We want a mean nearest-neighbour distance of 2.46 Å for TaNbMo2P4 (Amm2), within 0.01 Å. The setting to change is the biaxial strain in the (001) plane. All runs are r2SCAN calculations in GPAW 26.7.0. We can only run the calculation at -1.5, 0, +1.5 and +3 %. No other settings are available.

Our first calculation is at 0 %. It yields 2.48 Å.
With the value too high, and knowing that stretching a crystal usually moves its atoms apart, we choose -1.5 %. This run gives 2.46 Å.
The value matches 2.46 Å within the tolerance, and no further run is needed.